The search covers 9 crystals of space group P-4m2, with the goal of a transverse speed of sound of 4.0 km/s within 0.1 km/s. One candidate at a time is calculated with PBEsol, run in VASP. For all candidates, the mean atomic mass is known in advance, as shown below.

\begin{tabular}{lr}
\hline
candidate & mean atomic mass (u) \\
\hline
YScPt2Sb2 & 127.9 \\
ScInN2 & 46.9 \\
Sr2CdSe2F2 & 69.1 \\
Al4AsP3 & 34.5 \\
In3AsP2 & 80.2 \\
NbSi3C4 & 28.2 \\
InNiSb2 & 104.3 \\
Al4As3P & 45.5 \\
Ge3Pb & 106.3 \\
\hline
\end{tabular}

Previous work on crystals of space group P-4m2 indicates that a higher mean atomic mass usually accompanies a lower transverse speed of sound. This relation helps decide which candidate to try next.

We begin with In3AsP2, for which the calculation gives 2.5 km/s. To raise the value toward the target, we move to a lower mean atomic mass with Al4AsP3, whose mean atomic mass is 34.5 u. Its result is 4.0 km/s. This crystal meets the requirement, and the search is complete after two runs.